To find the thickness of a film with (001) faces at which the electron affinity of KNaTe (Pnma) comes to 1.952 eV (within 0.020 eV), I did a series of LDA calculations with CP2K. The crystal structures were relaxed with r2SCAN before these calculations. Only 4.6, 9.2, 13.9 and 18.5 Å are available as settings for these runs.

The run at 4.6 Å came first, with 1.563 eV. After the first result came back too low at an end of the range, the search could only go one way. 13.9 Å was next in line and returned 2.012 eV. The results at 4.6 Å and 13.9 Å bracket the target, so 9.2 Å came next. That gave 1.962 eV. This lands close enough to the target of 1.952 eV, and the search ended after three runs.